# The mean nearest-neighbour distance of GaAs (zinc blende) as a function of the biaxial strain in the (110) plane

The task is to find the biaxial strain in the (110) plane that brings the mean nearest-neighbour distance of GaAs (zinc blende) to 2.5094 Å, within 0.0010 Å. Each run is a calculation with GFN1-xTB in tblite. Only the settings -1, 0, +1 and +2 % can be computed. Values between them are not available.

At −1 %, the starting point, the value is 2.4833 Å. So far the result is too low. It is known that stretching a crystal usually moves its atoms apart. The search therefore moves to 0 %. The value there is 2.5010 Å. This moved toward the target but stopped short. A run further along, at +1 %, gives 2.5051 Å. A linear estimate from the last two results points to about +2.0 %. We take the closest setting, +2 %, and obtain 2.5095 Å. This lies within the tolerance of the target, so the search ends.

The following table summarises the runs. The order is that in which they were carried out.

| strain (%) | mean nearest-neighbour distance (Å) |
|---|---|
| −1 | 2.4833 |
| 0 | 2.5010 |
| 1 | 2.5051 |
| 2 | 2.5095 |